We search 9 crystals of three elements for a formation energy of -0.5978 eV/atom, within 0.0300 eV/atom, and calculate the formation energy for one candidate at a time with PBEsol in VASP.

Earlier calculations give the mean nearest-neighbour distance of each candidate, as listed below.

```
candidate,mean nearest-neighbour distance (Å)
Al4CoRh (P4/mmm),2.46
Al8Si3C3 (Cm),2.11
TaCu6W (P4/mmm),2.58
Ga2BN3 (R3),1.71
Al4As3N (Pmm2),2.18
ZnNi4O5 (Immm),2.05
Zr4PN3 (Pm-3m),2.38
Al7As3P4 (R3m),2.39
FeNi2Pt12 (I4/m),2.69
```

Earlier results show a trend for crystals of three elements. When their mean nearest-neighbour distance is larger, their formation energy is mostly higher as well, so I let this guide the choice.

For the first candidate, Al8Si3C3, we obtain 0.1112 eV/atom.

This is above the target, so we pick a crystal with a smaller mean nearest-neighbour distance next: Ga2BN3, with a mean nearest-neighbour distance of 1.71 Å. It gives -0.6120 eV/atom.

This matches -0.5978 eV/atom within the tolerance, so the search ends here after two runs.